One candidate at a time, PBEsol runs in GPAW look for a crystal among 9 crystals that contain iron with a maximum atomic spin moment of 2.79 μB, within 0.06 μB.

Each candidate's mean nearest-neighbour distance, taken from earlier calculations:

| candidate | structure | mean nearest-neighbour distance (Å) |
|---|---|---|
| Ba2VFeO6 | Pmm2 | 2.042 |
| InFeCuMo | P4mm | 2.539 |
| FeCo3 | Cmmm | 2.472 |
| BaFeO3 | cubic perovskite | 2.115 |
| TiFeSb | half-Heusler | 2.544 |
| YFe2 | P6_3/mmc | 2.654 |
| FeCuPt2F12 | P-1 | 1.955 |
| Ti2FeSeS2 | C2 | 2.418 |
| LaFe2BiO6 | R32 | 2.037 |

For crystals that contain iron, earlier results suggest that the maximum atomic spin moment is mostly smaller where the mean nearest-neighbour distance is larger, so the choice follows the mean nearest-neighbour distance.

First candidate: FeCo3, with a maximum atomic spin moment of 2.44 μB. The result is too low. Next comes Ti2FeSeS2, whose mean nearest-neighbour distance is smaller (2.418 Å). It gives 2.38 μB. The result for Ti2FeSeS2 moved away from the target, against the rule of thumb, so mean nearest-neighbour distance is not all that counts. The search goes on. To go up, the next choice is BaFeO3, whose mean nearest-neighbour distance of 2.115 Å is smaller. It gives 2.83 μB. This crystal fits the target, so the search stops here.